### Matching a required transverse speed of sound within crystals that contain molybdenum

Objective: identify which of 9 crystals that contain molybdenum has a transverse speed of sound of 3.480 km/s, within 0.080 km/s. The transverse speed of sound is calculated with MACE-MPA-0 in MACE, one candidate at a time.

For each candidate, volume per atom is already available from earlier calculations:

```
candidate   structure  volume per atom (Å³)
CrMo2N3          R-3c                   9.4
Co6WMo          P-6m2                  11.6
Ti2Mo2CN           Pm                  12.3
Al2Fe3Mo3        R-3m                  13.4
TiIr3Ru3Mo       P4mm                  14.6
W2MoN3           Amm2                   9.8
ZrHfMo2O8        C222                  14.2
TiTaMo2          Cmm2                  16.6
MoTeO6           P4mm                  14.2
```

Within crystals that contain molybdenum, earlier results link a larger volume per atom to a lower transverse speed of sound in most cases. The selection relies on this.

First run: Al2Fe3Mo3, giving 2.420 km/s. The result is below the target, so the next candidate has a smaller volume per atom: W2MoN3, at 9.8 Å³. It gives 3.872 km/s. From a straight line through the two latest results, the target corresponds to a volume per atom of about 10.8 Å³. The next candidate is Co6WMo, at 11.6 Å³, with a result of 3.451 km/s. This crystal meets the target of 3.480 km/s within tolerance. The search ends after three runs.